### Crystals with the half-Heusler structure with a chosen effective hole mass

Which of these 12 crystals with the half-Heusler structure has an effective hole mass of 1.17 mₑ, within 0.02 mₑ? The effective hole mass is calculated with LDA in ABINIT, one candidate at a time.

From earlier calculations, the candidates have the following values of minimum direct gap.

```json
[
  {"candidate": "NbFeAs", "minimum direct gap (eV)": 1.34},
  {"candidate": "TaRuP", "minimum direct gap (eV)": 1.70},
  {"candidate": "ZrCoP", "minimum direct gap (eV)": 2.02},
  {"candidate": "VCoSi", "minimum direct gap (eV)": 0.94},
  {"candidate": "TaRuBi", "minimum direct gap (eV)": 0.97},
  {"candidate": "ZrRuTe", "minimum direct gap (eV)": 1.20},
  {"candidate": "ZrCoSb", "minimum direct gap (eV)": 1.78},
  {"candidate": "TaRuAs", "minimum direct gap (eV)": 1.09},
  {"candidate": "ZrCoBi", "minimum direct gap (eV)": 1.75},
  {"candidate": "NbFeBi", "minimum direct gap (eV)": 1.32},
  {"candidate": "ZrCoAs", "minimum direct gap (eV)": 1.97},
  {"candidate": "LiAgS", "minimum direct gap (eV)": 0.42}
]
```

As a guide, earlier results show that crystals with the half-Heusler structure with a larger minimum direct gap mostly have a larger effective hole mass.

The first crystal calculated is NbFeAs. Its effective hole mass is 0.88 mₑ.

Too low. Moving to a larger minimum direct gap, the next choice is ZrCoSb (1.78 eV), which yields 1.21 mₑ.

From a straight line through the last two points, the target corresponds to a minimum direct gap of roughly 1.73 eV. Among the remaining crystals, ZrCoBi with 1.75 eV comes closest. It gives 1.17 mₑ.

This crystal is within the tolerance, and the search is complete.